The question is at which shear strain between [11-20] and [1-100] the minimum direct gap of AlGaIn4N6 (P3) reaches 0.327 eV, within 0.005 eV. I answered it with PBEsol calculations in Quantum ESPRESSO 7.5. Runs are only possible at 0, +1.5, +3 and +4.5 %, so I'll stick to those.

I started at +4.5 % and got 0.290 eV. A run at one limit of the range gave a value that is too low. The search can only move inward from there. Next comes +3 %, with a result of 0.327 eV. That is within the tolerance, so I stopped there.